The task is to find the biaxial strain in the (100) plane that gives MgZnO2 (Pmma) a volume per atom of 11.277 Å³, to within 0.020 Å³. The volume per atom is calculated with PBE+D3(BJ) in GPAW 26.7.0. Runs are possible at -2, -1, 0, +1 and +2 % and at no other setting.

At -1 %, the calculation yields 11.166 Å³.
At this stage the value is too low. Because stretching a crystal usually gives it more volume, the search moves to 0 %. The result is 11.289 Å³.
This meets the target of 11.277 Å³ within the tolerance. The search stops after two runs.